Target: a volume per atom of 11.30 Å³ for Al7InN8 (Cm), to within 0.01 Å³, by varying the strain along [100] under uniaxial stress. Calculations were done with PET-OMat-S in UPET 0.3.1. Only -0.8, 0, +0.8 and +1.6 % can be used as settings for the runs.

Starting at 0 %, we obtain 11.24 Å³. At this stage the value is too low. Given that stretching a crystal usually gives it more volume, the next setting is +1.6 %, at 11.35 Å³.

The last two points, joined by a straight line, meet the target at about +0.87 %. We used +0.8 %, the nearest setting, which gives 11.30 Å³. Close enough to 11.30 Å³, so the search is complete.

The full sequence of runs is set out below in the order in which they were made.

| strain (%) | volume per atom (Å³) |
|---|---|
| 0 | 11.24 |
| 1.6 | 11.35 |
| 0.8 | 11.30 |